The density of Sr2HfTiO6 (Fm-3m) as a function of biaxial strain in the (001) plane

For Sr2HfTiO6 (Fm-3m), we need the biaxial strain in the (001) plane at which its density comes to 6.336 g/cm³ within 0.010 g/cm³. We find it with PBEsol runs in VASP 6.6.1. Runs can only be done at 0, +0.8, +1.6 and +2.4 %.

First, at +2.4 %: 6.256 g/cm³. The value so far is too low. Since stretching a crystal usually lowers its density, the next run uses +1.6 %, which gives 6.332 g/cm³. Since this falls within the tolerance, no further run is needed.